Which biaxial strain in the (001) plane gives Fe4Ni (Fmmm) a maximum atomic spin moment of 2.392 μB, within 0.008 μB? We find out by calculation with WC in SIESTA. Structure relaxation was done separately, with PBEsol. Runs are available only at -2, -1, 0, +1 and +2 %.

We begin at 0 %. The result is 2.431 μB. The value lies above the target. One point does not fix the direction. So we try −2 % next, which gives 2.366 μB. A linear estimate from the last two runs points to about −1.2 %. The closest setting we can use is −1 %. The result there is 2.397 μB. That result is close enough to the target of 2.392 μB. The search stops here.